### A screen of crystals of three elements by band gap

We looked among 13 crystals of three elements for one whose band gap came to 3.62 eV, within 0.20 eV, calculating one candidate after another with MS2 in VASP. All crystal structures had been relaxed beforehand using PBE. The known mean atomic mass of the candidates is shown in the following table.

| candidate | structure | mean atomic mass (u) |
|---|---|---|
| TaAlO4 | I4_1/a | 45.32 |
| Ni3OsB4 | Pm | 51.19 |
| YTaO4 | P2/c | 55.64 |
| MgCdSe2 | P6_3mc | 73.66 |
| FeCuSe2 | P3m1 | 69.33 |
| InI3O9 | P6_3 | 49.19 |
| NaAuTe | P6_3/mmc | 115.85 |
| LuY3N4 | Pm-3m | 62.21 |
| Al7BN8 | P3m1 | 19.48 |
| HfTaN2 | P-6m2 | 96.86 |
| Mn3RuO8 | Pm | 32.82 |
| LiNbO3 | R-3c | 29.57 |
| HfGeO3 | Amm2 | 59.82 |

Earlier results for crystals of three elements showed that those with a higher mean atomic mass mostly had a smaller band gap, and this guided the choice. The search began with HfGeO3, which gave 2.59 eV. The value was too low, pointing to a lower mean atomic mass. The next candidate, TaAlO4 with 45.32 u, gave 3.72 eV. With that result, the search had found its crystal after two runs.